### Selecting a crystal from crystals of space group C2/m by its formation energy

Which of 9 crystals of space group C2/m has a formation energy of -0.5933 eV/atom, within 0.0600 eV/atom? I calculate the formation energy with PET-MAD-S 1.6 in UPET 0.3.1, one candidate at a time.

The candidates and their known mean atomic mass are as follows.

<table>
<tr><th>candidate</th><th>mean atomic mass (u)</th></tr>
<tr><td>Sc3AlGa2N6</td><td>32</td></tr>
<tr><td>Sn6Te2SeS3</td><td>95</td></tr>
<tr><td>ZnAg</td><td>87</td></tr>
<tr><td>Zn2Pb3Te4Se</td><td>134</td></tr>
<tr><td>AlBAs2</td><td>47</td></tr>
<tr><td>Ti2VCN2</td><td>31</td></tr>
<tr><td>Nb2W3</td><td>147</td></tr>
<tr><td>YSc4AlN6</td><td>32</td></tr>
<tr><td>HfW2SnSe8</td><td>108</td></tr>
</table>

I choose the next candidate using a trend seen earlier for crystals of space group C2/m: where the mean atomic mass is higher, the formation energy is mostly higher as well.

The first candidate is YSc4AlN6, with a formation energy of -1.9502 eV/atom. Since this falls short, the next candidate should have a higher mean atomic mass. I choose HfW2SnSe8, at 108 u, and get -0.6169 eV/atom. With this crystal the search is complete after two runs.